## Solution: choosing the biaxial strain in the (100) plane that gives PdRuGe2 (Pmn2_1) its wanted in-plane stress

For PdRuGe2 (Pmn2_1), find the biaxial strain in the (100) plane at which the in-plane stress comes to -1.878 GPa within 0.300 GPa. Each run is a calculation with PET-OMat-S in UPET. The setting must be one of -1.5, -0.75, +0.75 and +1.5 %, as no other runs are possible.

Run one is made at +1.5 % and gives 3.219 GPa.

Here the value is too high. It is known that more stretching needs more tensile stress, so -0.75 % is chosen next. The run gives -1.713 GPa. The search therefore ends here, after two runs, with a result close enough to -1.878 GPa.